Which of 9 crystals of space group P4/mmm that contain oxygen has an elastic constant C33 of 291.6 GPa, within 6.0 GPa? To find out, we calculate the elastic constant C33 of one candidate after another with PBEsol in VASP. The following table lists the formation energy of each candidate, taken from earlier calculations.

| candidate | formation energy (eV/atom) |
|---|---|
| Sr2ZrSnO6 | -2.8549 |
| RbHf2GaO6 | -2.7265 |
| BaNbPO2 | -1.9494 |
| Sr2HfSnO6 | -2.8997 |
| ZnCdCu2O4 | -0.7496 |
| Sr2TiSnO6 | -2.7861 |
| BaNaNb2O6 | -2.8264 |
| Cs2TaNbO6 | -2.4626 |
| FeCoO2 | -0.7530 |

Earlier results for crystals of space group P4/mmm that contain oxygen show that those with a higher formation energy mostly have a lower elastic constant C33. This guides the choice of the next candidate.

A first calculation, for Sr2TiSnO6, yields 316.9 GPa. That is above the target, so we choose Cs2TaNbO6, whose formation energy of -2.4626 eV/atom is higher. It gives 368.5 GPa. This does not follow the rule of thumb: Cs2TaNbO6 takes the result away from the target. Other factors besides the formation energy play a part, and the search goes on. To bring the value down, we go to a higher formation energy. The candidate FeCoO2, at -0.7530 eV/atom, gives 291.5 GPa. The search is complete after three runs, with this crystal as the result.